At which number of layers does the band gap of SnS2 (P6_3mc) reach 1.206 eV, within 0.020 eV? Calculations with PBE+D3(BJ) in VASP answer this question. Runs are restricted to 1, 2, 3 and 5 layers, and no intermediate settings can be computed.

At 2 layers, the first run gives 1.448 eV. This is above the target, and one run does not show which way to go, so a second run is made at 1 layer. It gives 1.571 eV. The last step went the wrong way, so the next run is at 3 layers, on the other side. It gives 1.345 eV. Still short of the target after a step in the right direction, the search moves on to 5 layers, which gives 1.215 eV. With this, the search is complete after four runs.